### Screening point defects in crystals that contain hafnium for a given substitution energy

The question here is which of 16 point defects in crystals that contain hafnium has a substitution energy of 2.861 eV, within 0.300 eV. The substitution energy was calculated with PBEsol in VASP, for one candidate at a time.

The table below gives the change in volume per atom for each candidate, as obtained in earlier calculations.

```
candidate	crystal structure	defect	change in volume (%)
HfTaMoSi6	P2	Pb-doped, cell of 36 atoms	2.90
Hf2GeSnO8	Immm	Ta-doped, cell of 36 atoms	0.18
ZrHfO4	Pban	Ta-doped, cell of 24 atoms	-1.01
ZrHfC2	R-3m	B-doped, cell of 28 atoms	0.72
CaHfAs2	R-3m	Zr-doped, −0.5% biaxial strain in the (0001) plane, cell of 28 atoms	0.11
Hf3Al2WC2	P3m1	B-doped, cell of 32 atoms	0.55
Hf3TiN4	Pmmm	W-doped, cell of 32 atoms	-0.93
HfB2	P6/mmm	Cl-doped, cell of 24 atoms	4.78
Zr2Hf2C3N	R-3m	Bi-doped, cell of 32 atoms	2.40
HfSiC2	P3m1	La-doped, cell of 48 atoms	1.54
HfTi3N4	R-3m	Pb-doped, cell of 32 atoms	4.67
HfTiCN	R3m	Zr-doped, cell of 28 atoms	0.31
HfTiB4	P6/mmm	V-doped, cell of 24 atoms	-1.04
Hf4CN3	Pm-3m	B-doped, cell of 32 atoms	0.65
ZrHfTiN3	P3m1	W-doped, cell of 24 atoms	-1.56
HfTi3C3N	R3m	Bi-doped, cell of 32 atoms	2.60
```

Among point defects in crystals that contain hafnium, a larger change in volume per atom mostly goes with a higher substitution energy, according to earlier results. This guides which candidate to try next. The first candidate is Bi-doped Zr2Hf2C3N, whose substitution energy comes out as 6.853 eV. This is too high, so the next candidate should have a smaller change in volume per atom. We chose Zr-doped CaHfAs2, with a change in volume per atom of 0.11 %, which gives -0.173 eV. Fitting a straight line to the last two results gives a change in volume per atom of about 1.10 % for the target. The next candidate is B-doped ZrHfC2 (0.72 %), the nearest one remaining, which gives 1.142 eV. A linear estimate from the last two results places the target near a change in volume per atom of 1.52 %. The closest remaining candidate is La-doped HfSiC2, at 1.54 %, which gives 2.816 eV. With 2.816 eV, the result for La-doped HfSiC2 is within the tolerance, and the search ends after four runs.